The target was an elastic constant C33 of 167.9 GPa, within 4.0 GPa. The candidates were 14 crystals that contain phosphorus. I calculated one at a time, with PET-OMat-S in UPET 0.3.1.

From earlier calculations, the candidates have the following mean nearest-neighbour distances.

```
candidate   structure  mean nearest-neighbour distance (Å)
Al2Ga3P4N         R3m                                 2.24
Al4AsP2N          R3m                                 2.22
AlIn6Sb4P3        R3m                                 2.67
Ga7Sb3P4          R3m                                 2.46
Co2PI           P-6m2                                 2.42
Al5As4P           R3m                                 2.45
In5As3P2          R3m                                 2.62
CsCd4P3        P4/mmm                                 2.82
NbAgP2           R-3m                                 2.63
Ga3In2P5          R3m                                 2.43
Ta2WMoP4         P3m1                                 2.49
AlInP2          P-4m2                                 2.44
Ni2PBr          P-4m2                                 2.25
GaIn5As3P3       P3m1                                 2.58
```

Earlier results for crystals that contain phosphorus show that those with a larger mean nearest-neighbour distance mostly have a lower elastic constant C33. I used that to pick the next candidate. I started with Al2Ga3P4N, which gave 185.2 GPa. Too high. Next was Ni2PBr, with a larger mean nearest-neighbour distance of 2.25 Å. The result was 169.3 GPa. The answer is Ni2PBr, with 169.3 GPa. I needed two runs in total.